One of 14 crystals that contain chlorine is wanted with a band gap of 8.884 eV, within 0.300 eV. Candidates are calculated one at a time with GLLB-SC, using GPAW 26.7.0. The geometry of each crystal came from an earlier relaxation with PBE+D3(BJ), a method other than the one used for the values here. Each candidate comes with a known mean atomic mass, collected in the table below.

```
candidate           mean atomic mass (u)
CaMgCl4 (P2/m)                      34.4
Zr2Cd2P3Cl3 (C2/m)                  60.7
Mg2BrCl3 (P3m1)                     39.1
Bi2Te2ICl (P3m1)                   139.3
ScTaCl8 (P2)                        51.0
ZrHfBr4Cl4 (P2)                     73.1
GaTeCl (Pnnm)                       77.6
MgCdCl4 (P2/m)                      46.4
MgCdBr2Cl2 (Cm)                     61.2
TiPbI3Cl3 (P3)                      92.8
Sb2Te2ICl (P3m1)                   110.2
Mg2ZnCl6 (C2/m)                     36.3
MgCl2 (CdI2 type)                   31.7
AlAuCl4 (C2/m)                      61.0
```

Earlier results for crystals that contain chlorine offer a useful guide: among them, a higher mean atomic mass mostly goes with a smaller band gap. That pattern shapes the choice of which candidate to try.

1. The first candidate is TiPbI3Cl3, and its band gap comes out at 2.112 eV.
2. Since the value is below the target, the search moves to a crystal with a lower mean atomic mass, namely MgCl2 (31.7 u), which gives 9.444 eV.
3. A linear estimate places the target at a mean atomic mass of around 36.4 u, so the next candidate is Mg2ZnCl6, whose mean atomic mass is 36.3 u. It gives 7.256 eV.
4. The result falls short, which calls for a crystal with a lower mean atomic mass. The choice falls on CaMgCl4, at 34.4 u, and the calculation gives 8.782 eV.

With that, the target of 8.884 eV is met within the tolerance, and the search has found its crystal after four runs.